The aim is to find the biaxial strain in the (001) plane at which the in-plane stress of Ge7Sn (Cm) equals -1.6 GPa, within a tolerance of 0.2 GPa. The calculations use GFN1-xTB in tblite. The set of settings at which calculations were possible is limited to -2, -1, +1 and +2 %.

Calculated at -1 %, the value is -1.1 GPa. At this stage the result is too high. It is known that more stretching needs more tensile stress, and the search therefore moves to -2 %. This setting gives -2.2 GPa. No setting satisfies the requirement. The target, -1.6 GPa, falls between the results obtained with the neighbouring settings -2 % and -1 %, and neither is within the tolerance. Setting -1 % comes nearest, with -1.1 GPa. Interpolating linearly between the two gives approximately -1.5 %.